# Screening crystals of four elements for a target Young's modulus

The target is a Young's modulus of 85 GPa, within 10 GPa. There are 12 crystals of four elements to choose from. Each is calculated in turn with MACE-MPA-0+D3(BJ) in MACE 0.3.16.

For each candidate, earlier calculations provide the mean nearest-neighbour distance. These values are given in the table.

| candidate | mean nearest-neighbour distance (Å) |
|---|---|
| Sr2ZrSnO6 (P4/m) | 2.184 |
| HfMnIrGe (F-43m) | 2.693 |
| W2TeSe2S (Cm) | 2.510 |
| Mo3Te2Se3S (Cm) | 2.529 |
| GaIn3Te2S2 (P3m1) | 2.635 |
| Sr2SnPbO6 (Fm-3m) | 2.233 |
| HfTi2SnO8 (Imm2) | 1.976 |
| Zn4Cd4Te7S (Cm) | 2.631 |
| Ba2LaSbO6 (Fm-3m) | 2.254 |
| MgAgPO4 (Cmcm) | 1.731 |
| Sc3GaIn2N6 (C2/m) | 2.205 |
| Y5Sc3In4N12 (I-4m2) | 2.305 |

For crystals of four elements, earlier results link the mean nearest-neighbour distance and the Young's modulus. A larger mean nearest-neighbour distance mostly means a lower Young's modulus. The choice of candidates follows this rule.

The first candidate is HfTi2SnO8. Its Young's modulus comes out at 244 GPa. The value exceeds the target. W2TeSe2S, whose mean nearest-neighbour distance is larger at 2.510 Å, is calculated next. It gives 92 GPa. The result is close enough to the target of 85 GPa. This crystal is the answer, found after two runs.